The biaxial strain in its plane at which GeS (single layer) attains a minimum direct gap of 1.77 eV, within 0.02 eV, is sought through calculations with PBE in GPAW. The runs are restricted to -3, -1.5, 0, +1.5 and +3 %.

The search starts at +3 %, with 2.10 eV. Since the result at the extreme setting was already too high, the search continues on the one remaining side with +1.5 %, which gives 1.99 eV. A straight line through the last two runs reaches the target at about −1.5 %, and the nearest available setting, −1.5 %, gives 1.76 eV. As this lies within the tolerance, no further runs are needed. The search took three runs.